11 crystals of space group R3m. Looking for a maximum zone-centre phonon frequency without LO shift of 418.63 cm⁻¹ (within 10.00 cm⁻¹). One calculation per candidate, PBEsol in VASP.

Mean atomic mass is already known for every candidate. Listed below.

| candidate | mean atomic mass (u) |
|---|---|
| MgHgO2 | 64.22 |
| AlIn4Sb5 | 109.51 |
| LiInS2 | 46.47 |
| TlAuP2 | 115.82 |
| Al3GaBiAs3 | 73.05 |
| AlIn4As2P3 | 72.90 |
| Al2GaInSb4 | 90.69 |
| ZnAlPS | 38.85 |
| ScGaIn2N4 | 50.04 |
| AuSbSeS | 107.44 |
| Al2NiCu | 44.05 |

For crystals of space group R3m, a higher mean atomic mass mostly goes with a lower maximum zone-centre phonon frequency without LO shift. That is from earlier results. We use it to pick the next candidate. First candidate: AuSbSeS. Maximum zone-centre phonon frequency without LO shift: 378.32 cm⁻¹. Too low a result points to a lower mean atomic mass, and Al2GaInSb4, at 90.69 u, is calculated next, yielding 319.44 cm⁻¹. Al2GaInSb4 does not follow the rule. Other factors besides mean atomic mass matter. Going on. Under target, so lower mean atomic mass next. Candidate MgHgO2, mean atomic mass 64.22 u. Result: 569.06 cm⁻¹. Linear estimate: mean atomic mass near 80.17 u. Nearest remaining candidate is Al3GaBiAs3, at 73.05 u. Got 360.49 cm⁻¹. From the last two results, a straight line points to a mean atomic mass of about 70.59 u. Ran AlIn4As2P3 (72.90 u): 423.67 cm⁻¹. This is the crystal we were looking for. The search ends.